# Screening crystals of space group C222 for a target formation energy

Calculations with PBE in VASP 6.6.1 are made one candidate at a time to find which of 11 crystals of space group C222 has a formation energy of −0.737 eV/atom, within 0.100 eV/atom. For each candidate, the mean nearest-neighbour distance from previous calculations is given in the table below.

| candidate | mean nearest-neighbour distance (Å) |
|---|---|
| Ta2VSi6 | 2.5330 |
| Ga3Sb2P | 2.5213 |
| ZrTi2MoO8 | 1.9959 |
| NbV2Si6 | 2.5055 |
| Hf2CoPt3Si4 | 2.4455 |
| HfTiNb2O8 | 2.0250 |
| TiTa2Si4Ge2 | 2.5991 |
| Si2SnO6 | 1.6612 |
| Ta2MoSi6 | 2.5642 |
| MgZnCd3Te4Se | 2.7267 |
| Hg6Te4SeS | 2.7651 |

The choice of candidates follows a trend seen in earlier results for crystals of space group C222, where a larger mean nearest-neighbour distance mostly goes with a higher formation energy.

First, MgZnCd3Te4Se is calculated. Its formation energy is −0.564 eV/atom. Since the value exceeds the target, a crystal with a smaller mean nearest-neighbour distance is chosen next. This is TiTa2Si4Ge2, at 2.5991 Å, which gives −0.433 eV/atom. Against the rule of thumb, TiTa2Si4Ge2 moved the result away from the target. The mean nearest-neighbour distance is therefore not the only factor, and the search goes on. Since the value exceeds the target, a crystal with a smaller mean nearest-neighbour distance is chosen next. This is NbV2Si6, at 2.5055 Å, which gives −0.488 eV/atom. A linear estimate based on the last two results points to a mean nearest-neighbour distance of about 2.0817 Å, and HfTiNb2O8, the nearest remaining candidate at 2.0250 Å, yields −2.900 eV/atom. From a straight line through the last two results, the target corresponds to a mean nearest-neighbour distance of about 2.4559 Å. The nearest candidate left is Hf2CoPt3Si4, with 2.4455 Å. It gives −0.741 eV/atom. The search ends here, since this crystal meets the target within the tolerance.